Among 12 crystals of four elements, one with an elastic constant C33 of 214.58 GPa, within 10.00 GPa, is sought. Each candidate gets a separate SevenNet-l3i5+D3(BJ) calculation in SevenNet. Earlier calculations provide these mean nearest-neighbour distances for the candidates:

```
candidate    structure  mean nearest-neighbour distance (Å)
Al2Ga6TeSe7       P3m1                                 2.48
HfTiZn2O6           R3                                 1.97
LaScTa2O8          I-4                                 1.97
AlSbTeSe2          R3m                                 2.72
Hf2NiPtGe2       P-4m2                                 2.55
Ti2NiPtGe2       P-4m2                                 2.45
Zn2SiSnO6           R3                                 1.88
La2ScAlO6       P4/mmm                                 2.07
ScGaIn4N6           P3                                 2.07
RbLiBrCl           R3m                                 2.85
Bi2TeSeS           R3m                                 2.95
Zr2NiPtGe2       P-4m2                                 2.56
```

Among crystals of four elements, earlier results link a larger mean nearest-neighbour distance to a lower elastic constant C33 in most cases. The search uses this. First calculated is HfTiZn2O6: 247.39 GPa. Since the result lies above the target, La2ScAlO6 comes next, with a larger mean nearest-neighbour distance of 2.07 Å. Its value is 280.72 GPa. For La2ScAlO6, the result moved away from the target. The mean nearest-neighbour distance is only a rough guide, and another candidate comes next. Since the result lies above the target, Ti2NiPtGe2 comes next, with a larger mean nearest-neighbour distance of 2.45 Å. Its value is 235.37 GPa. Linear estimate: a mean nearest-neighbour distance of about 2.62 Å. Nearest remaining candidate: Zr2NiPtGe2, at 2.56 Å, giving 215.87 GPa. This is the crystal the search was looking for.